# Search over pressure for a chosen density in CuO (P4_2/mmc)

Runs with PBE in VASP 6.6.1 are used to locate the pressure at which the density of CuO (P4_2/mmc) equals 6.199 g/cm³, within 0.020 g/cm³. Settings that can be run are limited to 0, 2, 4, 6 and 8 GPa.

Starting at 0 GPa, the result is 5.873 g/cm³.

With the value too low, 4 GPa is taken next, since pressure raises the density. Obtained: 6.038 g/cm³.

The last two runs, joined by a straight line, put the target near 7.9 GPa. At 8 GPa, the nearest setting, the result is 6.191 g/cm³.

The target was 6.199 g/cm³, and this result is within tolerance. Done.

Each of the runs above appears in the following table, earliest first.

<table>
<tr><th>pressure (GPa)</th><th>density (g/cm³)</th></tr>
<tr><td>0</td><td>5.873</td></tr>
<tr><td>4</td><td>6.038</td></tr>
<tr><td>8</td><td>6.191</td></tr>
</table>